## Selecting from crystals that contain selenium by elastic constant C11

The task: find one of 9 crystals that contain selenium whose elastic constant C11 is 103 GPa, within 1 GPa. We calculate candidates one by one with Stillinger-Weber in LAMMPS. For each candidate, earlier calculations provide the mean nearest-neighbour distance. We list these values below.

\begin{tabular}{lr}
\hline
candidate & mean nearest-neighbour distance (Å) \\
\hline
Zn4CdSeS4 (R3m) & 2.37 \\
Cd6TeSeS4 (P3m1) & 2.55 \\
Zn4Hg2Te3Se3 (P3m1) & 2.54 \\
Cd4SeS3 (P3m1) & 2.53 \\
Cd5Hg3SeS7 (P3m1) & 2.53 \\
Cd4Hg2SeS5 (P3m1) & 2.53 \\
Zn4Cd4SeS7 (P3m1) & 2.42 \\
Zn5HgSe2S4 (P3m1) & 2.38 \\
Zn6Hg2SeS7 (P3m1) & 2.37 \\
\hline
\end{tabular}

Earlier data on crystals that contain selenium show a trend. Those with a larger mean nearest-neighbour distance mostly have a lower elastic constant C11. We let this trend guide the search. We start with Zn5HgSe2S4. The result is 120 GPa. The result lies above the target. The next candidate needs a larger mean nearest-neighbour distance. We take Cd4SeS3 (2.53 Å) and get 113 GPa. Too high. Cd6TeSeS4 has a larger mean nearest-neighbour distance, 2.55 Å. Its result is 103 GPa. So this crystal is the one we want. The search ends.